The task is to pick from 12 crystals that contain gallium the one whose bulk modulus is 74.1 GPa, to within 2.0 GPa. Each candidate in turn is calculated with PBEsol, using VASP. Earlier calculations give the formation energy of each candidate:

\begin{tabular}{lr}
\hline
candidate & formation energy (eV/atom) \\
\hline
Ga3InP4 (I-42m) & -0.3435 \\
Al2GaSbP2 (I-4m2) & -0.2968 \\
Ga3InN4 (Cm) & -0.4270 \\
Al3Ga3AsP5 (P3m1) & -0.4611 \\
Li2GaAu (F-43m) & -0.5205 \\
Al2GaSb2P (P3m1) & -0.1968 \\
Al3Ga2InSb6 (P3m1) & -0.0852 \\
Ga2InSbAs2 (Imm2) & -0.1826 \\
AlGa2InSb4 (P-42m) & -0.0918 \\
Ga4SbP3 (P-43m) & -0.2749 \\
ScGaAg2 (Heusler) & -0.3371 \\
AlGa5BiAs5 (P3m1) & -0.2238 \\
\hline
\end{tabular}

In crystals that contain gallium, a higher formation energy tends to come with a lower bulk modulus. Earlier results show this, and it steers the next pick.

Starting with Al2GaSb2P, we obtain 60.5 GPa. That is too low. So we take a crystal with a lower formation energy: AlGa5BiAs5, at -0.2238 eV/atom. It gives 63.0 GPa. With a straight line through the last two results, we expect the target near a formation energy of -0.3437 eV/atom. We take Ga3InP4 (-0.3435 eV/atom) and get 79.4 GPa. A straight line through the last two results puts the target at a formation energy of about -0.3048 eV/atom. The closest remaining candidate is Al2GaSbP2, at -0.2968 eV/atom. It gives 72.2 GPa. This is the crystal we looked for.